Matching a target maximum zone-centre phonon frequency without LO shift within crystals of three elements

Target: a maximum zone-centre phonon frequency without LO shift of 449 cm⁻¹, within 20 cm⁻¹. Candidates: 12 crystals of three elements. Each is calculated in turn with PBE in VASP 6.6.1.

Known values of the volume per atom from earlier calculations are listed for all candidates.

| candidate | structure | volume per atom (Å³) |
|---|---|---|
| GaAlN2 | R3m | 11.203 |
| SrZn2N2 | P-3m1 | 13.877 |
| Li2LaCd | Heusler | 23.393 |
| AgAuSn2 | P-3m1 | 23.949 |
| GaIn3P4 | P-4m2 | 24.975 |
| K2Sn2O3 | R-3m | 22.459 |
| YGaN2 | P4/mmm | 12.873 |
| ZnCd3N | Pm-3m | 19.924 |
| SrMg2P2 | P-3m1 | 23.410 |
| Si3Ge3Sn2 | Pm | 25.171 |
| HfSi3O8 | P2 | 8.928 |
| KScO2 | R-3m | 14.071 |

Guide for the search: earlier results for crystals of three elements. In these, the maximum zone-centre phonon frequency without LO shift is mostly lower where the volume per atom is larger. Si3Ge3Sn2 is calculated first. It gives 394 cm⁻¹. The last result is too low. A crystal with a smaller volume per atom is next. This is SrMg2P2, with a volume per atom of 23.410 Å³. It gives 302 cm⁻¹. The result for SrMg2P2 moved away from the target. This goes against the rule of thumb. The volume per atom is not all that counts. Since the value is too low, ZnCd3N follows. Its volume per atom of 19.924 Å³ is smaller. The calculation gives 346 cm⁻¹. By a straight line through the last two points, the target needs a volume per atom of about 11.764 Å³. Of the remaining crystals, GaAlN2 is closest with 11.203 Å³. It yields 691 cm⁻¹. The last result is too high. A crystal with a larger volume per atom is next. This is SrZn2N2, with a volume per atom of 13.877 Å³. It gives 439 cm⁻¹. The tolerance is met. This crystal is the result of the search.